The aim of this search is to find the pressure at which the lattice parameter c of ZnBeS2 (P-4m2) reaches 5.105 Å, within 0.005 Å. Each setting is checked by a calculation with PBEsol in VASP. No runs can be made between the listed settings, which are 0, 1.5, 3 and 6 GPa.

Starting at 0 GPa, the workflow obtains 5.156 Å. The latest result is too high. The next setting is taken from the side indicated by the fact that pressure usually shortens the lattice parameters, so the search proceeds to 3 GPa, where the value is 5.106 Å. This meets the target within the allowed tolerance, and the search ends with two runs in total.